To find which of 13 crystals of space group P-4m2 that contain oxygen reaches a formation energy of -2.84 eV/atom, to within 0.10 eV/atom, the candidates go through SevenNet-l3i5 calculations in SevenNet one at a time.

The table shows the volume per atom for every candidate, taken from earlier calculations.

<table>
<tr><th>candidate</th><th>volume per atom (Å³)</th></tr>
<tr><td>ScNbO4</td><td>10.94</td></tr>
<tr><td>Zr2HfGeO8</td><td>11.36</td></tr>
<tr><td>ZrGeO4</td><td>11.16</td></tr>
<tr><td>ZnGeO2</td><td>15.04</td></tr>
<tr><td>Ba3Sr3GaBiO2</td><td>31.37</td></tr>
<tr><td>HfSnO4</td><td>11.69</td></tr>
<tr><td>Bi2SCl2O</td><td>22.44</td></tr>
<tr><td>Si2GeSnO8</td><td>20.85</td></tr>
<tr><td>Zn5CdO6</td><td>13.08</td></tr>
<tr><td>HfTiO4</td><td>10.67</td></tr>
<tr><td>ZrHf3O8</td><td>11.38</td></tr>
<tr><td>Zn5CuO6</td><td>12.30</td></tr>
<tr><td>ZrHfO4</td><td>11.51</td></tr>
</table>

Within crystals of space group P-4m2 that contain oxygen, earlier results link a larger volume per atom to a higher formation energy in most cases. That link steers the choice. First up is Zn5CdO6, which gives -1.35 eV/atom. That is too high, so the next candidate should have a smaller volume per atom: HfTiO4, at 10.67 Å³. It gives -3.16 eV/atom. If the last two results are joined by a straight line, the target falls at a volume per atom of roughly 11.10 Å³. Of the remaining crystals, ZrGeO4 (11.16 Å³) is nearest, and it yields -2.22 eV/atom. The value is above the target, so the next choice is ScNbO4, with a smaller volume per atom of 10.94 Å³, and it gives -2.84 eV/atom. This crystal meets the target, and the search stops here.